Finding the biaxial strain in the (0001) plane at which TaWN2 (P3m1) reaches a target volume per atom

The task is set for TaWN2 (P3m1). At which biaxial strain in the (0001) plane does its volume per atom come to 13.23 Å³, within 0.03 Å³? Calculations with SevenNet-0 in SevenNet are used to answer this. Runs are possible only at 0, +1.5, +3 and +4.5 %.

The search is started at 0 %. The result is 12.59 Å³. +3 % is chosen next. The reason is that the current value is too low and stretching a crystal usually gives it more volume. The run at +3 % gives 13.05 Å³. A straight line through the last two results points to about +4.2 %. The closest available setting, +4.5 %, gives 13.24 Å³. The target of 13.23 Å³ is therefore reached within the tolerance. The search stops here.

For reference, the runs are tabulated below in the sequence in which they were performed.

```
strain (%),volume per atom (Å³)
0,12.59
3,13.05
4.5,13.24
```